We search for the pressure that brings the volume per atom of GaSbTeS2 (Imm2) to 28.81 Å³, within 0.20 Å³, using r2SCAN calculations in VASP. Only the settings 0, 1, 2, 3 and 4 GPa are accessible to the calculations.

We start at 3 GPa and obtain 27.41 Å³.

The current value is too low, and pressure lowers the volume per atom. The search therefore moves to 2 GPa, which yields 28.37 Å³.

The direction was right, the step too short. A run further on, at 1 GPa, gives 29.52 Å³.

With the target of 28.81 Å³ falling between the results for the neighbouring settings 1 GPa and 2 GPa, and neither within tolerance, the search ends without a match. The best available setting is 2 GPa, giving 28.37 Å³. The target would be reached at about 1.6 GPa on a straight line between the two.